The search is among 10 crystals of space group I-4m2. The target is a maximum zone-centre phonon frequency without LO shift of 437.43 cm⁻¹, within 4.00 cm⁻¹. Calculations are made singly, with PBEsol in GPAW. For each candidate, bulk modulus has already been calculated. The results are given in the table.

| candidate | bulk modulus (GPa) |
|---|---|
| Zn3Te2S | 58 |
| MgZn2SeS2 | 67 |
| ZnHg2Te3 | 45 |
| MgZn2Se3 | 59 |
| Zn3TeS2 | 67 |
| MgHg2Te3 | 40 |
| LuCoCuP2 | 161 |
| Ga2InAs3 | 64 |
| KLiCdTe2 | 21 |
| Mg2HgSe2S | 52 |

Among crystals of space group I-4m2, a higher bulk modulus has mostly been found together with a higher maximum zone-centre phonon frequency without LO shift. The choice of candidates is guided by this.

1. The search begins with MgHg2Te3. It gives 254.99 cm⁻¹.
2. This is too low. So a crystal with a higher bulk modulus is taken next: LuCoCuP2, with 161 GPa. It gives 439.03 cm⁻¹.

With this crystal, the search is complete after two runs.